### Screening films with (11-20) faces for a specified surface energy

Out of 15 films with (11-20) faces, I looked for one with a surface energy of 0.7 J/m², within 0.1 J/m². Each candidate was calculated in turn using r2SCAN in the unnamed code.

Values of the mean nearest-neighbour distance from earlier calculations are available for all the candidates and are listed in the table.

| candidate | crystal structure | film | mean nearest-neighbour distance (Å) |
|---|---|---|---|
| AlBSb2(11-20) | R3m | 8.1 Å | 2.3645 |
| AlGa4P5(11-20) | R3m | 7.7 Å | 2.3309 |
| SrCaCu2P2(11-20) | P-3m1 | 6.0 Å | 2.4786 |
| LaAlO3(11-20) | R-3c | 8.0 Å | 1.9607 |
| Sb3Te2(11-20) | R-3m | 10.5 Å | 2.8843 |
| Y2ScGaN4(11-20) | R3m | 4.9 Å | 2.0368 |
| ThLuAl6(11-20) | P-6m2 | 6.3 Å | 2.8032 |
| ZnCu(11-20) | R-3m | 3.9 Å | 2.5020 |
| Zn2Cd3Te3S2(11-20) | R3m | 8.5 Å | 2.5306 |
| WMoN2(11-20) | P3m1 | 4.4 Å | 1.9633 |
| GaAlN2(11-20) | R3m | 7.8 Å | 1.8536 |
| Mg2CdHgTe4(11-20) | P3m1 | 9.2 Å | 2.7609 |
| MgCd2O3(11-20) | P3m1 | 8.7 Å | 2.0332 |
| SrZrO2(11-20) | R3m | 7.3 Å | 2.0948 |
| TiTaNbC3(11-20) | P3m1 | 6.2 Å | 2.0834 |

For films with (11-20) faces, earlier results suggest that a larger mean nearest-neighbour distance usually goes with a lower surface energy. This trend helped to decide which candidate to try next.

The first candidate is Zn2Cd3Te3S2(11-20), and its surface energy comes out as 0.2 J/m². Since the result is too low, I moved to AlGa4P5(11-20), whose mean nearest-neighbour distance is smaller at 2.3309 Å, and this gives 0.9 J/m². Based on a straight line through the last two results, the mean nearest-neighbour distance needed is about 2.3880 Å. The closest remaining candidate is AlBSb2(11-20) (2.3645 Å), giving 0.5 J/m². The closest result obtained was 0.5 J/m², for AlBSb2(11-20). According to the trend in the results and the guiding rule, a mean nearest-neighbour distance between 2.3309 Å and 2.3645 Å would be needed, but no candidate left to try had a value in that range, and so the search was brought to an end at this point.